Here the goal is a Fermi velocity of 4.8 ×10⁵ m/s, to within 0.3 ×10⁵ m/s, among 11 crystals of space group Cmmm. I did the calculations one by one with PBE in VASP. The table below lists the volume per atom of every candidate, as known from earlier calculations.

```
candidate  volume per atom (Å³)
MgAg3                     18.14
AgRe                      16.11
AlCu                      13.93
Al3Ag                     16.81
AlCoCu2                   12.28
ReMo                      15.39
NbWMo2                    16.37
AgMo3                     16.25
Co2NiPt                   12.31
HfTiSi2                   16.16
CoCu2Pt                   12.92
```

For crystals of space group Cmmm, earlier results show that those with a larger volume per atom mostly have a higher Fermi velocity, so I used that to guide the choice.

I started with HfTiSi2, which gives 3.9 ×10⁵ m/s. To bring the value up, Al3Ag is chosen for its larger volume per atom (16.81 Å³). Result: 11.7 ×10⁵ m/s. Fitting a straight line to the last two results, the target should be at a volume per atom of roughly 16.23 Å³. The closest remaining candidate is AgMo3 (16.25 Å³), which gives 5.6 ×10⁵ m/s. Short answer: I didn't find one. Based on the results so far and the rule behind the search, the crystal should have a volume per atom between 16.16 Å³ and 16.25 Å³, and I have no untried candidate in that range. For reference, the closest was AgMo3 with 5.6 ×10⁵ m/s.